The target is a volume per atom of 24.08 Å³ for Al6Sb2As3P (Pmm2), with a tolerance of 0.03 Å³. The strain along [010] under uniaxial stress is varied, and each setting is calculated with LDA in VASP. Only the values -2.4, -1.2, 0, +1.2 and +2.4 % can be sampled in the calculations.

The first run, at 0 %, gives 24.02 Å³. The value is too low at this point. We moved to +2.4 %, since stretching a crystal usually gives it more volume. The new value is 24.27 Å³. Since the target falls between the values at 0 % and +2.4 %, the next run is at +1.2 %. It gives 24.15 Å³. We found no setting that fits. 0 % and +1.2 % are neighbouring settings, and their results bracket the target of 24.08 Å³. Both fall outside the tolerance. 0 % gives the closest value, 24.02 Å³. A straight line between the two results meets the target at about +0.6 %.